**Selection of a crystal by lattice parameter a from crystals with the half-Heusler structure**

Among 10 crystals with the half-Heusler structure, a crystal with a lattice parameter a of 6.034 Å, within 0.020 Å, was sought. Candidates were calculated one after another with SevenNet-l3i5+D3(BJ) in SevenNet 0.13.0.

The table below gave the known mean atomic mass of each candidate.

| candidate | mean atomic mass (u) |
|---|---|
| YPtSb | 135.25 |
| YNiSb | 89.79 |
| ScPdP | 60.78 |
| ScPdSb | 91.05 |
| ScPdAs | 75.43 |
| NbRhSn | 104.84 |
| HfRhBi | 163.46 |
| NbRhSi | 74.63 |
| ZrPtSn | 135.00 |
| YPdSb | 105.70 |

Since earlier results for crystals with the half-Heusler structure had mostly paired a higher mean atomic mass with a larger lattice parameter a, this relation was used to pick the next candidate.

The first candidate was HfRhBi, with a lattice parameter a of 6.366 Å.

This was too high, so a crystal with a lower mean atomic mass came next: YPdSb, with 105.70 u. It gave 6.528 Å.

With YPdSb, the result went the wrong way despite the rule of thumb, which showed that the mean atomic mass alone did not settle the matter. The search was continued. A result that high called for a lower mean atomic mass. The next candidate, ScPdP, with a mean atomic mass of 60.78 u, gave 6.030 Å.

This crystal met the tolerance, and the search stopped after three runs.